For ZrMoN2 (P-6m2), a Fermi velocity of 2.749 ×10⁵ m/s is wanted, within 0.005 ×10⁵ m/s. The pressure that gives it is found from WC calculations in PySCF 2.15.1. A separate method, PBEsol, was used earlier to relax the structures. Runs are possible only at 0, 2.5, 5, 7.5 and 10 GPa.

The starting point is 2.5 GPa. There, 2.728 ×10⁵ m/s is found.

This result is too low. To find the direction, a second run is needed. At 0 GPa, it gives 2.703 ×10⁵ m/s.

A straight line through the last two results points to about 4.6 GPa. The closest available setting, 5 GPa, gives 2.750 ×10⁵ m/s.

The target of 2.749 ×10⁵ m/s is therefore reached within the tolerance. The search stops here.

A summary of every run is given in the following table, in the order of calculation.

```json
[
  {"pressure (GPa)": 2.5, "mean Fermi velocity (×10⁵ m/s)": 2.728},
  {"pressure (GPa)": 0, "mean Fermi velocity (×10⁵ m/s)": 2.703},
  {"pressure (GPa)": 5, "mean Fermi velocity (×10⁵ m/s)": 2.750}
]
```